Finding the pressure that gives H2C6S2I2O (P-1) a chosen lattice parameter a

In this part I wanted to find out at which pressure the lattice parameter a of H2C6S2I2O (P-1) reaches 6.404 Å, within 0.020 Å. To answer this I ran calculations with rVV10 in VASP. My calculations are limited to the settings 0, 2, 4 and 8 GPa.

For a starting point I chose 2 GPa. This gave 6.672 Å.
Because pressure usually shortens the lattice parameters, and my value was too high, I tried 4 GPa next and obtained 6.555 Å.
The straight line through the two most recent points meets the target at about 6.6 GPa, so I chose 8 GPa as the nearest possible setting. This gave 6.397 Å.
Since this lies within the tolerance, I took it as the final result and stopped.